Target lattice parameter a of PbSe (rock salt) and the share of Pb replaced by Cd that yields it

Calculations with PBEsol in VASP 6.6.1 determine at which share of Pb replaced by Cd the lattice parameter a of PbSe (rock salt) comes to 6.10 Å within 0.02 Å. The available settings are limited to 0, 25, 50, 75 and 100 %.

Our starting point is 75 %, with a result of 5.76 Å.

Since one run alone does not reveal the direction and the value is too low, we try 100 % next and obtain 5.64 Å.

The last two runs define a straight line that meets the target at about 4 %. We therefore calculate at 0 %, the nearest option, which gives 6.10 Å.

This value is within the tolerance, which ends the search.